Calculations with LDA in Quantum ESPRESSO are made for one candidate at a time, to find which of 8 crystals that contain indium has a formation energy of -1.59 eV/atom within 0.06 eV/atom.

Values of the mean atomic mass are known for all candidates and are summarised below.

```
candidate	structure	mean atomic mass (u)
AlGaIn4N6	P3m1	53.3
GaInSe2	P-6m2	85.6
Y3In5N8	Cmm2	59.6
Ga5InAs3P3	P3m1	65.1
In2Fe4Co	R-3m	73.1
ScGa2InO6	P-3m1	39.5
In2CdGeO6	P-6m2	51.1
In4P3N	Amm2	70.8
```

Among crystals that contain indium, a higher formation energy is mostly seen where the mean atomic mass is higher, according to earlier results. This guides the selection.

1. The first candidate is AlGaIn4N6, for which a formation energy of -0.49 eV/atom is obtained.
2. Too high a value is obtained, so the search moves to a lower mean atomic mass. For ScGa2InO6, with 39.5 u, the result is -2.57 eV/atom.
3. A straight line through the last two results places the target at a mean atomic mass of about 46.0 u. Of the remaining candidates, In2CdGeO6 comes nearest (51.1 u) and gives -1.60 eV/atom.

With this result, the search is concluded. This crystal meets the target.